There are 12 films with (100) faces that contain oxygen to choose from. The aim is an ionisation energy of 8.972 eV, within 0.200 eV. Candidates are calculated one after the other with HSE06@PBE in GPAW 26.7.0. The crystal structures had been relaxed beforehand with PBEsol.

Each candidate's band gap is available from earlier calculations. These values appear in the table that follows.

| candidate | crystal structure | film | band gap (eV) |
|---|---|---|---|
| ZrSiO4(100) | I-4m2 | 5.6 Å | 5.038 |
| ZrHfO4(100) | Pmmn | 8.9 Å | 4.872 |
| TaNO(100) | C2/m | 6.2 Å | 3.834 |
| Ta2O5(100) | Pmmn | 5.8 Å | 4.236 |
| Mg3ZnSn2O6(100) | – | 13 Å, Sn at the surface | 2.391 |
| In2O3(100) | Pbcn | 15.9 Å | 2.240 |
| NbAlO4(100) | C2/m | 17.4 Å | 5.211 |
| Ta3P3S2O13(100) | – | 10 Å, S at the surface | 2.819 |
| MgSiO3(100) | C2/m | 6.2 Å | 6.705 |
| Li2CdSiO4(100) | C2/m | 4.8 Å | 3.555 |
| Nb2O5(100) | C2/m | 12.9 Å | 3.379 |
| CsRbO2(100) | Imm2 | 8.4 Å | 2.402 |

For films with (100) faces that contain oxygen, earlier results indicate that the band gap and the ionisation energy tend to rise together. This informs which candidate to try. The first candidate is Ta3P3S2O13(100). Its ionisation energy comes out as 6.970 eV. The value is too low. A larger band gap is called for, so ZrHfO4(100) comes next (4.872 eV). The result is 6.258 eV. This result for ZrHfO4(100) runs against the rule of thumb. Other factors besides the band gap play a part. The search proceeds. To bring the result up, MgSiO3(100) is calculated next, with a larger band gap of 6.705 eV. It gives 9.103 eV. This is the crystal we were looking for.